The question here is the pressure at which the lattice parameter a of HfB2 (P6/mmm) comes to 3.109 Å, within 0.002 Å. It is answered by calculations with PBEsol in the unnamed plane-wave code. Calculations can be done at 0, 2.5, 5, 7.5 and 10 GPa and at no other setting.

A first calculation at 0 GPa yields 3.128 Å. It is known that pressure usually shortens the lattice parameters. With the current value too high, the search continues at 2.5 GPa, which yields 3.119 Å. A linear estimate from the last two runs puts the target at about 5.3 GPa. The nearest available setting, 5 GPa, gives 3.110 Å. This agrees with 3.109 Å to within the tolerance, and the search is complete.